**Sr2CaHf2O7 (I4mm): finding the pressure that gives the wanted mean nearest-neighbour distance**

The question here is which pressure gives Sr2CaHf2O7 (I4mm) a mean nearest-neighbour distance of 2.1654 Å, within 0.0010 Å. I calculated it with PBE in VASP. I have 0, 1.5, 3 and 4.5 GPa to choose from when setting up runs, and nothing in between.

Starting at 4.5 GPa, I get 2.1520 Å.

The result so far is too low. Since pressure usually brings the atoms closer together, I moved to 1.5 GPa, which gives 2.1650 Å.

The target of 2.1654 Å is met within the tolerance, and the search stops.